# Finding a target volume per atom among crystals that contain zirconium

Using MACE-MPA-0 in MACE 0.3.16, we calculate the volume per atom of 12 crystals that contain zirconium one by one until a value of 12.7 Å³, within 0.8 Å³, is found. Before the search begins, the mean atomic mass is known for all candidates. The values are listed below.

```
candidate             mean atomic mass (u)
ZrHfSi2S8 (I-4m2)                    48.53
Zr2CrN3 (I4/mmm)                     46.08
SrCaZr2O6 (Cmmm)                     40.61
LaZrNO2 (I2_12_12_1)                 55.23
ZrNbGeO6 (P3m1)                      39.19
Zr2TiGeO8 (Cmm2)                     35.91
Sc3ZrGaIn (P3m1)                     68.44
Zr2Nb3Si2N3 (Cm)                     55.94
ZrTi2Pb3O9 (Cmm2)                    63.50
ZrTi3N4 (C2/m)                       36.36
ZrCdSb2 (P3m1)                      111.79
ZrS2 (I-42d)                         51.78
```

For crystals that contain zirconium, earlier results indicate that the volume per atom is mostly larger where the mean atomic mass is higher. The choice of candidates follows this trend. For ZrTi3N4, the first candidate, the calculation yields 10.3 Å³. To raise the value, the next candidate is SrCaZr2O6, with a higher mean atomic mass, namely 40.61 u. Its result is 14.1 Å³. Since the value is too high, we choose ZrNbGeO6, which has a lower mean atomic mass of 39.19 u. The calculation yields 11.7 Å³. Here the search stops with no hit. The rule behind the search, applied to the results gathered so far, calls for a mean atomic mass between 39.19 u and 40.61 u. No candidate left untried lies between these bounds. The best result obtained is still that of ZrNbGeO6, which gave 11.7 Å³.